The volume per atom of W4MoN5 (P-6m2) is to reach 10.096 Å³, within 0.030 Å³, by a suitable choice of biaxial strain in the (0001) plane. Calculations with LAK in VASP find it. We may compute the crystal at -2, -1, 0, +1 and +2 % and at no other setting.

The first run, at 0 %, gives 10.364 Å³.

Because stretching a crystal usually gives it more volume, a result that is too high calls for −2 % next. It gives 10.094 Å³.

The result meets the target 10.096 Å³ within the tolerance, so no further run is needed.